The task is to find, among 11 crystals that contain aluminium, a crystal whose minimum direct gap is 0.9 eV. A deviation of 0.1 eV is allowed. The calculations use PBE in FLEUR, one crystal after another. The crystal structures were relaxed beforehand with PBEsol. The mean atomic mass of each candidate is already known. It is listed below.

```
candidate   structure  mean atomic mass (u)
Al3Sb2P         I-4m2                  59.2
HgAl2Se4          I-4                  81.5
Sc2AlIn2N5        R3m                  41.7
La2ScAlO6       Fm-3m                  44.6
Al3InSb4        P-43m                  85.4
Al2AsP            R3m                  40.0
Al2GaAsP2        P3m1                  43.4
ScAlN2          P-4m2                  25.0
Al2InN3         P-3m1                  35.1
YScAl2O6        P-3m1                  28.4
AlGa3In2P6         Cm                  54.3
```

Earlier results for crystals that contain aluminium show that those with a higher mean atomic mass mostly have a smaller minimum direct gap. We use this to choose the next candidate.

1. The search begins with Sc2AlIn2N5, which gives 1.6 eV.
2. We are too high. A crystal with a higher mean atomic mass should help. AlGa3In2P6 has 54.3 u and gives 1.3 eV.
3. The result lies above the target. So we turn to Al3Sb2P, which has a higher mean atomic mass of 59.2 u. Its value is 0.9 eV.

This is the crystal sought. We found it after three runs.